Problem: find one of 13 crystals of three elements with a formation energy of -3.205 eV/atom, allowing 0.100 eV/atom. Calculations use SevenNet-0 in SevenNet 0.13.0, one candidate at a time.

The candidates and their known mean atomic masses:

| candidate | structure | mean atomic mass (u) |
|---|---|---|
| CoSiGe | half-Heusler | 53 |
| MnFe3Co2 | P-3m1 | 57 |
| CsNbS3 | cubic perovskite | 64 |
| Co6WMo | P-6m2 | 79 |
| Sr4P2O | I4/mmm | 61 |
| HfTiO4 | P2_1/c | 48 |
| CeSO | half-Heusler | 63 |
| TaNbCo2 | P4/mmm | 98 |
| Ca4Bi2O | I4/mmm | 85 |
| NiCu2Ag | F-43m | 73 |
| HfTiO4 | P2_1 | 48 |
| LiFeSe2 | I4_1/amd | 55 |
| In5Sb3As2 | I-4m2 | 109 |

Earlier results for crystals of three elements show that those with a higher mean atomic mass mostly have a higher formation energy. This guides the choice of the next candidate. A first calculation, for CeSO, yields a formation energy of -2.244 eV/atom. The value exceeds the target, so the choice moves to a lower mean atomic mass. HfTiO4 (P2_1/c) (48 u) gives -3.298 eV/atom. This crystal is the one sought, and the search ends.